Ga6AsP5 (P-4m2): search over strain along [100] under uniaxial stress for a target transverse strain

Goal: a transverse strain of −0.11 % for Ga6AsP5 (P-4m2), within 0.02 %, by tuning the strain along [100] under uniaxial stress. Calculations: PET-MAD-S 1.6 in UPET. For this, I am restricted to runs at -1, -0.5, +0.5 and +1 %.

At −0.5 % the result is 0.11 %. The current value is too high, and a crystal that is stretched in one direction usually shrinks across it. That points me to +0.5 %, which came out at −0.12 %. Good enough: the result is within tolerance, and I made two runs in total.